Which of the crystals of space group I-42d has the wanted formation energy?

Among 12 crystals of space group I-42d, the one with a formation energy of -2.76 eV/atom is to be found, to within 0.05 eV/atom. The candidates are calculated one at a time in VASP with PBE+U.

The table below gives the volume per atom for each candidate, as obtained in earlier calculations.

| candidate | volume per atom (Å³) |
|---|---|
| MgV2F12 | 15.07 |
| MnAs2F12 | 15.32 |
| V2CdF12 | 17.04 |
| EuGd2S4 | 22.34 |
| EuY2S4 | 21.85 |
| Rb5MnFe2O6 | 21.01 |
| Cs5MnFe2O6 | 23.70 |
| Cs5FeNi2O6 | 22.59 |
| Cs2Rb3Fe3O6 | 21.81 |
| Pr2EuS4 | 23.62 |
| FeAs2F12 | 14.86 |
| K5MnFe2O6 | 18.98 |

For crystals of space group I-42d, the volume per atom and the formation energy have mostly risen together in earlier results: a larger volume per atom went with a higher formation energy. The next candidate is chosen on this basis. The calculation is first made for Cs5MnFe2O6, giving -1.54 eV/atom. This result is too high, so a crystal with a smaller volume per atom is chosen next: V2CdF12, whose volume per atom is 17.04 Å³. It gives -2.77 eV/atom. The target, -2.76 eV/atom, is met within the tolerance, so the search ends with this crystal after two runs.